# A target band gap among crystals of space group Cc that contain nitrogen

We have 12 crystals of space group Cc that contain nitrogen and want one with a band gap of 2.378 eV, give or take 0.100 eV. The band gap is obtained from PBE calculations in SIESTA, for one candidate after another.

The table below gives the known mean atomic mass of each candidate.

| candidate | mean atomic mass (u) |
|---|---|
| MgMnZnN3 | 31.11 |
| Hf3RuN2 | 110.76 |
| GaIn2N3 | 56.90 |
| ZrSiN2O | 32.66 |
| Si3Ge3N8 | 29.59 |
| AlGa2N3 | 34.74 |
| Hf3MoN2 | 109.91 |
| Hf3TiN2 | 101.89 |
| HfSi2N4 | 41.53 |
| Ga3P2N | 47.52 |
| ZrHf3N2 | 109.12 |
| ScAl3N4 | 22.74 |

For crystals of space group Cc that contain nitrogen, previous results suggest that the band gap is mostly smaller where the mean atomic mass is higher. The choice is guided by this.

We start with Si3Ge3N8, whose band gap comes out as 3.143 eV. Too high. The next candidate, HfSi2N4, has a higher mean atomic mass (41.53 u) and gives 1.803 eV. A linear estimate based on the last two results suggests a mean atomic mass of about 36.41 u. We therefore calculate AlGa2N3, whose mean atomic mass of 34.74 u is the nearest remaining, and find 2.350 eV. This result is within the tolerance of the target value, so the search stops, having needed three runs.